**Selection from crystals that contain fluorine by minimum direct gap**

Sought is the crystal among 10 crystals that contain fluorine with a minimum direct gap of 3.09 eV, within 0.10 eV. The minimum direct gap is calculated one candidate at a time with WC in Elk. Structures relaxed beforehand with r2SCAN were used. Each candidate is listed below together with its known mean atomic mass.

| candidate | structure | mean atomic mass (u) |
|---|---|---|
| BiF3 | Fm-3m | 66.49 |
| KMgF3 | cubic perovskite | 24.08 |
| BiOF | R-3m | 81.33 |
| BaClF | P4/nmm | 63.93 |
| BaF2 | P-62m | 58.44 |
| CsMgF3 | cubic perovskite | 42.84 |
| NaF | rock salt | 20.99 |
| NaMgF3 | cubic perovskite | 20.86 |
| SrF2 | P-62m | 41.87 |
| BiOF | P4/nmm | 81.33 |

In choosing among the candidates, use is made of the observation that, for crystals that contain fluorine, a higher mean atomic mass mostly goes with a smaller minimum direct gap.

The first candidate is NaF, with a minimum direct gap of 6.43 eV. This is too high, so a crystal with a higher mean atomic mass is taken next: BiF3, with 66.49 u. It gives 4.21 eV. The result is too high. BiOF (R-3m), whose mean atomic mass is higher at 81.33 u, follows and gives 3.09 eV. With three runs made in total, this crystal is identified as the one sought.